## Finding the biaxial strain in the (11-20) plane at which HfSi2N4 (R3m) reaches a target band gap

At which biaxial strain in the (11-20) plane does the band gap of HfSi2N4 (R3m) reach 3.505 eV, within 0.020 eV? This question is answered by calculations with HSE06@PBE in GPAW 26.7.0. The calculations use structures that had previously been relaxed with PBEsol. Each run must use one of the following settings: -3, -2, -1 and 0 %.

The run at -3 % serves as a starting point and gives 3.325 eV.

An extreme setting was tried first. Its result falls short of the target, which leaves settings on one side only. Next: -2 %, with 3.492 eV. This agrees with the target of 3.505 eV within the tolerance, which concludes the search after two runs.